To find the biaxial strain in the (0001) plane at which the volume per atom of K3Cu3As2 (R-3m) comes to 24.419 Å³, give or take 0.070 Å³, I did a series of SevenNet-0 runs in SevenNet. I have -3, -1.5, 0, +1.5 and +3 % to choose from when setting up runs, and nothing in between.

First run: 0 %, result 25.207 Å³.

The result so far is too high. Since stretching a crystal usually gives it more volume, I moved to -3 %, which gives 24.445 Å³.

This meets the target of 24.419 Å³ within the tolerance, and I stopped after two runs.